**Matching a chosen Fermi velocity within a set of crystals of the Cu3Au type**

We calculate the Fermi velocity of 13 crystals of the Cu3Au type with vdW-DF-cx in SIESTA 5.4.2, one candidate at a time, until one comes within 0.20 ×10⁵ m/s of 4.17 ×10⁵ m/s.

From earlier calculations, the mean nearest-neighbour distance of every candidate is already known:

\begin{tabular}{lr}
\hline
candidate & mean nearest-neighbour distance (Å) \\
\hline
Ni3Pt & 2.55 \\
Fe3Pd & 2.60 \\
YIn3 & 3.24 \\
YAl3 & 3.00 \\
LaIn3 & 3.35 \\
ScIn3 & 3.17 \\
MgIn3 & 3.26 \\
FeNi3 & 2.47 \\
HfIr3 & 2.78 \\
TiPd3 & 2.74 \\
YPt3 & 2.88 \\
ScGa3 & 2.89 \\
NbIr3 & 2.75 \\
\hline
\end{tabular}

The search draws on a trend seen in earlier results for crystals of the Cu3Au type: a larger mean nearest-neighbour distance mostly comes with a higher Fermi velocity.

First up is ScGa3. The calculation gives a Fermi velocity of 7.03 ×10⁵ m/s. The result is above the target. Next is Fe3Pd, whose mean nearest-neighbour distance is smaller at 2.60 Å, and it comes out at 3.18 ×10⁵ m/s. Going by a straight line through the last two points, the target should sit at a mean nearest-neighbour distance of about 2.67 Å. The best match still available is TiPd3, with 2.74 Å. Its result is 2.52 ×10⁵ m/s. The rule of thumb did not hold for TiPd3, whose result moved away from the target. So mean nearest-neighbour distance alone does not decide it. Since we fell short, the next choice is YPt3, with a larger mean nearest-neighbour distance of 2.88 Å. Its result is 4.16 ×10⁵ m/s. The result of 4.16 ×10⁵ m/s for YPt3 is within tolerance, and the search ends here after four runs.